## Searching crystals that contain sulfur for a target mean nearest-neighbour distance

Using UPET at the PET-OMat-S level, we looked for a crystal among 11 crystals that contain sulfur whose mean nearest-neighbour distance is 2.3825 Å, within 0.0300 Å, one calculation at a time.

Each candidate's mean atomic mass, already known, is given below.

| candidate | mean atomic mass (u) |
|---|---|
| PdS (NiAs type) | 69.2 |
| HgS (wurtzite) | 116.3 |
| Ga4Ag4TeSeS6 (P1) | 69.3 |
| Mg3Zn3SeS5 (P3m1) | 42.4 |
| CrS2 (I-42d) | 38.7 |
| NaNbS2 (P6_3/mmc) | 45.0 |
| Zn6Se5S (P31m) | 68.3 |
| SnPS3 (P2_1/c) | 49.2 |
| PbSnS2 (R-3m) | 97.5 |
| Ba4Se3S (Pm-3m) | 102.3 |
| Sc2SeS (R-3m) | 50.2 |

For crystals that contain sulfur, earlier results show that a higher mean atomic mass mostly goes with a larger mean nearest-neighbour distance. The choice of candidate follows this.

First up is Ba4Se3S: its mean nearest-neighbour distance comes out at 3.3166 Å. The value is too high, so the next candidate, CrS2, has a lower mean atomic mass (38.7 u). It yields 2.1817 Å. The last two results, taken on a straight line, point to a mean atomic mass near 50.0 u. Next is Sc2SeS, closest at 50.2 u. It gives 2.6257 Å. A linear estimate from the last two points suggests a mean atomic mass near 43.9 u. The closest remaining candidate is NaNbS2, at 45.0 u, giving 2.5963 Å. That is too high, so next is a crystal with a lower mean atomic mass: Mg3Zn3SeS5, at 42.4 u. It gives 2.3959 Å. This crystal matches the target of 2.3825 Å, and the search stops.